Using SevenNet-l3i5 in SevenNet 0.13.0, the estimated Vickers hardness is calculated for one candidate after another, in order to find which of 13 crystals that contain boron reaches 5.57 GPa within 0.50 GPa.

For each candidate, the formation energy has already been calculated. The values are as follows.

| candidate | structure | formation energy (eV/atom) |
|---|---|---|
| Al6GaBP8 | F-43m | -0.5189 |
| B5As4P | R3m | -0.1074 |
| B6PN5 | Cm | -0.8392 |
| BAs | zinc blende | -0.0334 |
| InB4Sb5 | Cm | 0.3958 |
| Al2GaB3N6 | P3m1 | -0.7771 |
| AlB2SbP2 | P3m1 | -0.0395 |
| Al2B2SbAs3 | Cm | -0.0225 |
| B4AsP3 | Amm2 | -0.3066 |
| InBSb2 | R3m | 0.4206 |
| B6Sb3As2P | P31m | 0.1866 |
| B5SbAs4 | R3m | 0.0776 |
| B4P3N | P6_3mc | -0.2862 |

The choice is guided by earlier results for crystals that contain boron: where the formation energy is higher, the estimated Vickers hardness mostly takes a smaller value.

The first candidate is B4P3N, whose estimated Vickers hardness comes out as 18.66 GPa. The result lies above the target. The next choice is therefore InBSb2, whose formation energy of 0.4206 eV/atom is higher. Its result is 2.17 GPa. A straight line through the last two results puts the target at a formation energy of about 0.2749 eV/atom. Of the crystals left, B6Sb3As2P comes nearest, with 0.1866 eV/atom. It gives 10.32 GPa. The last two results suggest, by a linear estimate, a formation energy of about 0.3230 eV/atom. InB4Sb5 is closest among those left, at 0.3958 eV/atom. It yields 5.46 GPa. This crystal therefore satisfies the condition, and the search ends after four runs.